At which biaxial strain in the (010) plane would the density of Zr2TiGeO8 (Cm) come to 4.509 g/cm³, within 0.010 g/cm³? This was determined by SevenNet-0 calculations in SevenNet 0.13.0. Only the settings -3.6, -2.4, -1.2 and 0 % were available for the runs.

At 0 %, the first run gave 4.346 g/cm³. The current value was too low, and stretching a crystal usually lowers its density. Accordingly, -1.2 % was chosen as the next setting. Its run gave 4.409 g/cm³. The last two runs, joined by a straight line, pointed to about -3.1 %. At -3.6 %, the closest available setting, the result was 4.542 g/cm³. Because the target lay between the results for -3.6 % and -1.2 %, the search continued at -2.4 %. This gave 4.474 g/cm³. The workflow stopped without success. Neither -3.6 % nor -2.4 %, adjacent among the available settings, gave a result within the tolerance, although the target of 4.509 g/cm³ lay between them. -3.6 % was the closer, giving 4.542 g/cm³. A linear estimate put the matching setting at about -3.0 %.